# Which crystal to pick among crystals of space group P3m1 for a target shear modulus

Among 11 crystals of space group P3m1, the task is to find one with a shear modulus of 30 GPa, within 4 GPa. Candidates were run with PBEsol in VASP 6.6.1, one by one. Earlier calculations give the following values of mean nearest-neighbour distance for the candidates.

| candidate | mean nearest-neighbour distance (Å) |
|---|---|
| Al2GaIn3P6 | 2.425 |
| Ta3MoN2 | 2.140 |
| LiInSe2 | 2.516 |
| Zn3CdSe4 | 2.465 |
| LaCeO3 | 2.379 |
| Al3SbAsP | 2.450 |
| TiAlAg | 2.810 |
| HgZnTe2 | 2.685 |
| Cd3HgSe2S2 | 2.571 |
| BeCd3Se2S2 | 2.405 |
| HfTi2CN2 | 2.152 |

Earlier data on crystals of space group P3m1 point the way here. Those with a larger mean nearest-neighbour distance mostly show a lower shear modulus.

The search begins with LaCeO3, which gives 42 GPa.

Too high, so we looked for a larger mean nearest-neighbour distance. The choice is Al2GaIn3P6, whose mean nearest-neighbour distance is 2.425 Å, and the result is 38 GPa.

A straight-line estimate through the last two results lands at a mean nearest-neighbour distance of about 2.517 Å. Since LiInSe2, at 2.516 Å, is closest among the rest, it was run next and gave 11 GPa.

A linear estimate from the last two results points to a mean nearest-neighbour distance near 2.452 Å. The closest remaining candidate is Al3SbAsP, at 2.450 Å, which yields 36 GPa.

A straight line through the last two results puts the target at a mean nearest-neighbour distance of about 2.466 Å. Of the crystals left, Zn3CdSe4 comes nearest (2.465 Å), and it gives 23 GPa.

Result: none. Judging by the results so far and the search rule, the mean nearest-neighbour distance of the wanted crystal should be between 2.450 Å and 2.465 Å. No candidate left to try has a mean nearest-neighbour distance in that range. The best result, 36 GPa, belongs to Al3SbAsP.